**A target effective electron mass among crystals that contain hafnium**

The aim is to find, among 9 crystals that contain hafnium, a crystal whose effective electron mass is 1.283 mₑ within 0.030 mₑ. Each candidate is calculated in turn with mBJ in VASP. The structures used here had earlier been relaxed with PBE.

The following values of band gap for the candidates come from earlier calculations.

```
candidate      structure  band gap (eV)
Hf2GeO6               C2          7.054
ZrHfTiGeO8          Pmmm          2.889
HfCd2SnO6             R3          3.179
Hf4SiGeSn2O16      P-4m2          4.818
Hf2SiSnO8           Cmm2          4.289
Li2HfO3             C2/c          6.066
HfSi3C4             P3m1          1.575
ZrHfO4              Pban          5.450
SrSc2HfO6         P4/mmm          2.704
```

The choice rests on earlier results for crystals that contain hafnium, in which a larger band gap mostly comes with a larger effective electron mass.

HfCd2SnO6 comes first. Its effective electron mass is 0.390 mₑ. The value falls short, so the next candidate has a larger band gap: Hf2GeO6 (7.054 eV), giving 1.305 mₑ. Its result matches the target of 1.283 mₑ within the tolerance, and the search stops after two runs.